# Finding the pressure at which SiGe (P3m1) reaches a wanted density

We look for the pressure at which SiGe (P3m1) has a density of 3.94 g/cm³ (to within 0.01 g/cm³), using PBEsol in GPAW 26.7.0. Runs can be performed at 0, 1, 2 and 3 GPa, but not at any intermediate setting.

Our first run is at 0 GPa and gives 3.90 g/cm³.

Because pressure raises the density, a value that is too low points toward 2 GPa. That run gives 3.99 g/cm³.

Drawing a straight line through the latest two points puts the target near 0.9 GPa. At 1 GPa, the closest setting, the result is 3.94 g/cm³.

This matches the target of 3.94 g/cm³ within the tolerance, so the search ends.

Below is a summary of every run so far, listed in the order they were done.

```
pressure (GPa),density (g/cm³)
0,3.90
2,3.99
1,3.94
```